Among 8 point defects in crystals that contain nitrogen, one is sought whose change in volume per atom equals 9.0 % within 0.2 %. The candidates are calculated one after the other with r2SCAN in GPAW 26.7.0.

The distance to the site's neighbours of each candidate is known from earlier calculations and is listed below.

```
candidate  crystal structure                                          defect  mean distance to neighbours (Å)
Ti4AlN3             P6_3/mmc                                         16.7% S                             2.46
NbN                  WC type                                          25% Ta                             2.22
Ge2SiN4               P2_1/m                                         6.25% O                             1.90
MoN                   P6_3mc                                        12.5% Se                             2.42
GaAlN2                   R3m                       P-doped, cell of 28 atoms                             2.22
RbWN2F                P4/mmm                                           25% C                             2.08
Ga2InN3                I-4m2  16.7% C, +2% biaxial strain in the (001) plane                             2.00
Si3Ge3N8                  R3                       C-doped, cell of 28 atoms                             1.87
```

Since earlier results for point defects in crystals that contain nitrogen show that a larger distance to the site's neighbours mostly accompanies a larger change in volume per atom, this relation serves as a guide in choosing among the candidates. The first crystal calculated is RbWN2F with 25% C, with a result of 2.6 %. The value is too low. Taking MoN with 12.5% Se next, whose distance to the site's neighbours is 2.42 Å and thus larger, gives 8.9 %. The result matches the target of 9.0 % within the tolerance, so this crystal is the one looked for, found after two runs.